**Adjustment of biaxial strain in the (0001) plane to reach a set band gap for Al2AsP (R3m)**

The aim was to find the biaxial strain in the (0001) plane at which the band gap of Al2AsP (R3m) reached 1.78 eV, within 0.01 eV. This was determined by calculations with r2SCAN in GPAW. At no setting other than -1, -0.5, 0, +0.5 and +1 % was a run possible.

At 0 %, the starting point, the result was 1.74 eV. The result fell short of the target, but one run alone did not indicate the direction. A second run at −1 % gave 1.65 eV. A linear estimate from the last two runs gave about +0.44 %, and the calculation was therefore made at +0.5 %, the nearest setting, yielding 1.78 eV. This was within the tolerance, and the search ended.